## Which of the crystals of space group I4/mmm has the wanted elastic constant C11

Among 13 crystals of space group I4/mmm, one is sought whose elastic constant C11 lies within 10.0 GPa of 154.3 GPa. Candidates are calculated one after the other, using SevenNet-l3i5 in SevenNet 0.13.0.

The volumes per atom of the candidates come from earlier calculations. They are as follows.

| candidate | volume per atom (Å³) |
|---|---|
| Ba5Se4O | 34.56 |
| TaGa2Ni | 15.24 |
| TaAl2Ni | 15.10 |
| Au2BC2 | 14.12 |
| YSc2N3 | 12.73 |
| PtRhIr2 | 14.77 |
| YSc2InN4 | 12.84 |
| BaTiSb2 | 31.30 |
| NbGe2 | 16.69 |
| TaIn2Ni | 18.17 |
| Co4NiGe10 | 14.85 |
| BaRuBi2 | 32.47 |
| Na2BeO2 | 13.15 |

Earlier results for crystals of space group I4/mmm show that a larger volume per atom mostly goes with a lower elastic constant C11. This guides the choice of candidates. Starting with PtRhIr2 gives 375.6 GPa. This is too high. A crystal with a larger volume per atom is next: BaTiSb2, with 31.30 Å³. It gives 61.5 GPa. The result is below the target. The next candidate should have a smaller volume per atom. TaIn2Ni, at 18.17 Å³, gives 122.0 GPa. Too low. TaGa2Ni is chosen next for its smaller volume per atom of 15.24 Å³. The result is 147.2 GPa. This crystal is the one sought. The search ends.